### How the minimum optical phonon frequency of Sc2AlInN4 (C2/m) depends on strain along [100] under uniaxial stress: status of the search

The aim of this search is the strain along [100] under uniaxial stress that brings the minimum optical phonon frequency of Sc2AlInN4 (C2/m) to 133.21 cm⁻¹ within 0.80 cm⁻¹. All runs use PET-OMat-S in UPET 0.3.1. Runs are possible only at 0, +0.8, +1.6 and +2.4 %, so the answer has to come from these settings.

My first calculation was at 0 %. The result is 142.91 cm⁻¹. Since the first value, taken at one end of the available settings, was too high, the remaining candidates all lie on a single side. Next comes +1.6 %, and it gives 132.78 cm⁻¹. That is close enough to the target of 133.21 cm⁻¹, and the search ends here. Interpolated between my runs, a value of exactly 133.21 cm⁻¹ corresponds to roughly +1.532 %.